The work function was to come to 4.7 eV, within 0.1 eV, for one of 12 sheets that contain tellurium. The candidates were calculated singly with LDA in SIESTA.

The candidates, with their mean nearest-neighbour distance from earlier calculations, were as follows.

```
candidate,form,mean nearest-neighbour distance (Å)
HfTe5,single layer,2.888
In2Te3,single layer,2.901
SiSnTe,single layer,2.884
MoTeSe,3 layers,2.625
ZrTiTe4,2 layers,2.778
ZrSnTe2Se2,single layer,2.768
TiTe2,single layer,2.743
ZrSnTe4,single layer,2.883
NiTe,3 layers,2.473
ZrSnTe3S,single layer,2.737
ReWTe4,single layer,2.695
ZrWTe4,single layer,2.768
```

The candidates were ordered using earlier results for sheets that contain tellurium: in those, a larger mean nearest-neighbour distance mostly meant a larger work function.

For SiSnTe, the first candidate, the work function came out as 5.1 eV. This was too high, so a crystal with a smaller mean nearest-neighbour distance came next: ZrSnTe3S, whose mean nearest-neighbour distance was 2.737 Å. It gave 5.3 eV. With ZrSnTe3S, the result moved away from the target despite its mean nearest-neighbour distance. The rule of thumb did not hold here, and the search went on. Since the value exceeded the target, NiTe, with its smaller mean nearest-neighbour distance of 2.473 Å, was taken next, giving 4.7 eV. This one fell within the tolerance and was taken as the result of the search for 4.7 eV.